# Finding a wanted minimum direct gap within crystals of three elements

The aim was to find which of 10 crystals of three elements had a minimum direct gap of 1.316 eV, within 0.060 eV. The minimum direct gap was calculated for one candidate at a time with optB88-vdW in CP2K. All structures were taken from prior relaxations with r2SCAN+D3(BJ).

The candidates and their known mean atomic masses are listed below.

| candidate | structure | mean atomic mass (u) |
|---|---|---|
| CaPbF4 | P4/nmm | 53.88 |
| AgNO2 | Imm2 | 38.47 |
| Bi3SbTe6 | Pm | 151.43 |
| GaB3N4 | C2/m | 19.77 |
| Sb2S2O | C2/m | 64.73 |
| MoSeS | P-6m2 | 68.99 |
| Mo2Se3S | Pmn2_1 | 76.81 |
| In2TeSe | Cm | 109.05 |
| W2Se3S | Pmc2_1 | 106.11 |
| W4SeS7 | Cm | 86.56 |

Among crystals of three elements, a higher mean atomic mass had mostly gone with a smaller minimum direct gap in earlier results. The search used this as a guide, within crystals of three elements only.

The search began with W4SeS7, which gave 1.540 eV. Since the value exceeded the target, W2Se3S was chosen for its higher mean atomic mass of 106.11 u. Its result was 1.300 eV. The match was found here, after two runs.